This entry tracks a search for the biaxial strain in its plane that brings the band gap of GaInTeSe (single layer) to 0.79 eV, within 0.01 eV, using SCAN calculations in GPAW. Be aware that the structures were not relaxed with the same method. The relaxation was done earlier with PBEsol. Calculations are available only at the following settings: -1.2, 0, +1.2 and +2.4 %.

Starting from 0 %, the first result is 0.69 eV. Too low so far, and one point is not enough to choose a direction. The second run, at -1.2 %, gives 0.64 eV.

A straight-line estimate through the last two runs lands at about +2.4 %. Since +2.4 % is the nearest available setting, that was run next, giving 0.82 eV. The results at 0 % and +2.4 % fall on either side of the target. A run at +1.2 %, in between, gives 0.75 eV. No setting reaches the target within the tolerance. The target of 0.79 eV lies between the results for +1.2 % and +2.4 %, which are neighbours, but neither is close enough. The nearer one is +2.4 %, with 0.82 eV. A straight line between the two results would hit the target at about +1.9 %.